**Locating a prescribed mean nearest-neighbour distance within crystals of two elements**

We seek, among 15 crystals of two elements, a crystal whose mean nearest-neighbour distance is 1.9067 Å, to within 0.0500 Å. Candidates are calculated one after another with r2SCAN+SOC in the unnamed plane-wave code.

The candidates and their known mean atomic masses appear in the table.

```
candidate,structure,mean atomic mass (u)
V5Sn,Cmmm,62.2
CaCd2,P6/mmm,88.3
HfAg,P4/nmm,143.2
Au3Pd,I4/mmm,174.3
Mo2C,CdI2 type,68.0
Al3Mo4,P6/mmm,66.4
MoN,NiAs type,55.0
ZrO2,I4/m,41.1
Cu2Ag,P4/nmm,78.3
BN,wurtzite,12.4
AuPt7,Fm-3m,195.3
InAs,zinc blende,94.9
PdPt3,I4/mmm,172.9
RuO2,rutile,44.4
GeO2,P4_12_12,34.9
```

Earlier work on crystals of two elements shows a common tendency. Those with the higher mean atomic mass mostly also have the larger mean nearest-neighbour distance. The next candidate is chosen with this in mind.

The first candidate is HfAg. Its mean nearest-neighbour distance comes out as 2.8778 Å. Since the value is too high, the next candidate should have a lower mean atomic mass. For BN (12.4 u), the result is 1.5607 Å. The straight line through the previous two results points to a mean atomic mass of about 46.8 u. The nearest candidate left is RuO2, whose mean atomic mass is 44.4 u. The result is 1.9356 Å. The tolerance is satisfied. The search ends with this crystal.